**A screen of crystals that contain arsenic by band gap**

The runs below search 11 crystals that contain arsenic for one whose band gap is 2.9 eV, allowing 0.1 eV either way. Each run covers one candidate and uses PBE0 in VASP 6.6.1. All crystal structures in this set come from an earlier relaxation with PBE.

The table below lists the mean atomic mass of each candidate, which was known before the search began.

| candidate | structure | mean atomic mass (u) |
|---|---|---|
| Al3Ga2Sb4As | Imm2 | 78 |
| AlGa4SbAs4 | Imm2 | 73 |
| PbSbAsO6 | P312 | 56 |
| Al2GaInAsP3 | Cm | 51 |
| Al6Sb2As3P | Cm | 55 |
| Al3As2P | I-4m2 | 44 |
| AlIn4AsP4 | Cm | 69 |
| Al6SbAs2P3 | P3m1 | 44 |
| BaGa2As2 | P2_1/c | 85 |
| In4AsP3 | Cc | 78 |
| In4AsP3 | Pm | 78 |

Within crystals that contain arsenic, previous results show an opposite trend between the two properties: as the mean atomic mass increases, the band gap mostly decreases. The next candidate is chosen with this in mind.

The search begins with In4AsP3 (Pm), which gives 1.7 eV. To bring the result up, the search picks a crystal with a lower mean atomic mass: Al6Sb2As3P (55 u). It gives 2.5 eV. The last result is too low, so a crystal with a lower mean atomic mass is next: Al3As2P, whose mean atomic mass is 44 u. It gives 2.8 eV. With this result the search is complete. It took three runs in total.